Crystals that contain tin and their mean nearest-neighbour distances: finding the one we needed

We had 10 crystals that contain tin and wanted one with a mean nearest-neighbour distance of 2.047 Å, give or take 0.040 Å. Each candidate took its own PET-OMAD-S calculation in UPET 0.3.1, one after the other. The mean atomic mass of every candidate was already known and was listed as follows.

```
candidate           mean atomic mass (u)
SnBr2 (rutile)                     92.84
Si5Sn (P2/m)                       43.19
YNb5VSn6 (Cmm2)                   101.28
SiGe2Sn (Fmm2)                     73.01
HfSi2GeSn2N8 (Pm)                  46.91
CdCu2SnTe4 (I-42m)                108.58
Ge4SnTe2S3 (R3m)                   76.06
HfSnO4 (P2_1/c)                    60.20
Ge3SnC4 (C2/m)                     48.08
Nb3Sn (Cu3Au type)                 99.36
```

We relied on a trend from earlier results for crystals that contain tin: a higher mean atomic mass mostly came with a larger mean nearest-neighbour distance.

Our first calculation was for SiGe2Sn and gave a mean nearest-neighbour distance of 2.462 Å.

The value was too high. Next came HfSi2GeSn2N8, a crystal with a lower mean atomic mass (46.91 u), and it gave 1.841 Å.

Going by a straight line through the two latest results, we wanted a mean atomic mass near 55.57 u. That pointed to HfSnO4, with 60.20 u, which gave 2.066 Å.

That result met the target, and we were done after three runs.